**Pressure as a route to a target lattice parameter a in C5F4 (P2_1/c)**

For C5F4 (P2_1/c), the aim is a lattice parameter a of 9.054 Å, within 0.010 Å, and the pressure needed for it is sought through calculations with rVV10 in the unnamed plane-wave code. Runs could be performed at 0, 0.5, 1 and 1.5 GPa and at no other settings.

At 0 GPa, the first run yields 9.196 Å. The value so far was too high. Since pressure usually shortens the lattice parameters, the next run moved to 1 GPa, which gave 9.025 Å. With the target bracketed by the runs at 0 GPa and 1 GPa, the next choice is 0.5 GPa. It gives 9.056 Å. That result is within the tolerance, and no further runs were needed. Interpolating between the runs places the exact value of 9.054 Å at about 0.532 GPa.

Listed below, in order of execution, are all the runs discussed so far.

| pressure (GPa) | a (Å) |
|---|---|
| 0 | 9.196 |
| 1 | 9.025 |
| 0.5 | 9.056 |